The task is to find, among 12 crystals of three elements, a crystal with a volume per atom of 14.39 Å³, within 0.50 Å³. The volume per atom is computed for one candidate after another, using PBEsol+U in VASP 6.6.1. The following table lists the mean atomic mass of each candidate, which is known beforehand.

| candidate | structure | mean atomic mass (u) |
|---|---|---|
| ScNiBi | half-Heusler | 104 |
| Sn2TeS | P4/mmm | 99 |
| Cu2SnO4 | I-42m | 44 |
| LiZnAs | half-Heusler | 49 |
| CrIn6O12 | R-3 | 49 |
| ZrTiSe4 | P-4m2 | 76 |
| AlCuO2 | P6_3/mmc | 31 |
| Cd2GeO4 | I-42d | 52 |
| MnCO3 | R-3c | 23 |
| GeSnO4 | Cmmm | 43 |
| Zn5CdS6 | P3m1 | 53 |
| WMoO6 | Fm-3m | 47 |

Earlier results for crystals of three elements show a trend. Those with a higher mean atomic mass mostly have a larger volume per atom. We use this to guide the choice.

Step 1: calculate CrIn6O12. The result is 11.95 Å³.

We are below the target. We therefore move to a higher mean atomic mass. The candidate Zn5CdS6 has 53 u and gives 19.33 Å³.

We are above the target. We therefore move to a lower mean atomic mass. The candidate Cd2GeO4 has 52 u and gives 14.38 Å³.

The result agrees with the target 14.39 Å³ within the tolerance. The search ends with this crystal after three runs.